For Cs2BaPbCl6 (P4/mmm), we seek the pressure giving an effective hole mass of 0.254 mₑ, with a tolerance of 0.007 mₑ, from PBE calculations carried out in PySCF. Calculations are available only at 0, 2, 4 and 6 GPa.

A first run at 0 GPa returns 0.362 mₑ.
At the extreme setting the first result was too high, which leaves settings on one side only. The next run, at 4 GPa, gave 0.254 mₑ.
This value falls within the tolerance, and no further runs are needed.